Sought: the pressure at which InTe (rock salt) has a mean nearest-neighbour distance of 3.039 Å, within 0.004 Å. Calculations with PBEsol in Quantum ESPRESSO 7.5. The available settings are limited to 0, 1, 2 and 4 GPa.

First run at 0 GPa gives 3.075 Å. 2 GPa comes next, because the value is too high and pressure usually brings the atoms closer together. It yields 3.037 Å.

The search is complete after two runs, as this result lies within tolerance. The setting for exactly 3.039 Å, interpolated between runs, is about 1.89 GPa.